Screening sheets that contain selenium by minimum direct gap

Here the search runs over crystals, not settings: 13 sheets that contain selenium, each calculated in turn with PBE+D3(BJ) in GPAW 26.7.0, until one has a minimum direct gap of 1.7 eV within 0.1 eV.

Each candidate's mean nearest-neighbour distance is known from earlier calculations and is shown below.

| candidate | form | mean nearest-neighbour distance (Å) |
|---|---|---|
| W2TeSe3 | single layer | 2.566 |
| ZrHf3Se3S5 | single layer | 2.577 |
| Sb4Te5Se | single layer | 2.986 |
| Al2SeS | parallel, Se over a hollow | 2.385 |
| PdPtTe2Se2 | single layer | 2.588 |
| ZrSn3Se8 | single layer | 2.712 |
| MoSe2 | parallel, Se over a hollow | 2.527 |
| AlGaIn2Te2Se2 | single layer | 2.583 |
| GaInTeSe | 4 layers | 2.635 |
| W3Se2S4 | single layer | 2.437 |
| Y2Se3 | 2 layers | 2.789 |
| WSeS | turned 180°, Se over a hollow | 2.454 |
| Ga2TeSe | parallel, Se over a hollow | 2.518 |

Earlier results for sheets that contain selenium show that those with a larger mean nearest-neighbour distance mostly have a smaller minimum direct gap. We use this to guide the choice.

Starting with ZrSn3Se8, we get a minimum direct gap of 0.2 eV. Since the value is too low, the next candidate has a smaller mean nearest-neighbour distance: W3Se2S4 with 2.437 Å, giving 1.9 eV. From the last two results, a linear estimate gives a mean nearest-neighbour distance of about 2.469 Å. We take WSeS, the nearest remaining crystal at 2.454 Å, and get 1.2 eV. After three runs, we stop. The results and the search rule point to a mean nearest-neighbour distance between 2.437 Å and 2.454 Å for the wanted crystal. No candidate left untried has a value there. The nearest we found was 1.9 eV, for W3Se2S4.